Using PBE in FLEUR, we calculate the minimum direct gap of 10 crystals of three elements one at a time until one reaches 5.2 eV, within 0.2 eV. Structural relaxation had been carried out beforehand with PBEsol, and these structures were used without change. We start from the mean atomic mass of the candidates, which is known and listed here.

| candidate | structure | mean atomic mass (u) |
|---|---|---|
| TaNbO5 | Cm | 50.55 |
| ScAl3O6 | R3 | 22.19 |
| Cs2PdI6 | I4/mmm | 125.96 |
| BaBrF | P4/nmm | 78.74 |
| LiCoSe2 | R-3m | 55.95 |
| AlAuF4 | Cmmm | 49.99 |
| Ge3SnO8 | Immm | 38.72 |
| GaInO3 | R-3 | 46.51 |
| TaAlO4 | P-4m2 | 45.32 |
| GaTlTe2 | I4/mcm | 132.33 |

Earlier results give a useful pointer here: among crystals of three elements, those with a higher mean atomic mass tend, in most cases, to have a smaller minimum direct gap.

A first calculation on TaAlO4 yields 3.1 eV. Since the value is too low, we move to a crystal with a lower mean atomic mass, namely ScAl3O6 at 22.19 u. Its result is 5.3 eV. This crystal is therefore the one being looked for, and the search stops.